The aim here is to find the biaxial strain in the (0001) plane at which PbTe (NiAs type) has a volume per atom of 34.516 Å³, within 0.090 Å³. The calculations use PBE in GPAW. Keep in mind that results exist only at -4.5, -3, -1.5 and 0 %.

The search begins at 0 %, with a result of 35.782 Å³. So far the result is too high. We know that stretching a crystal usually gives it more volume, so the search moves to -1.5 %. That run gives 35.143 Å³. Going by a straight line through the last two runs, the target should be at about -3.0 %. Running at the nearest setting, -3 %, gives 34.525 Å³. That counts as a match for the target, and the search ends here after three runs.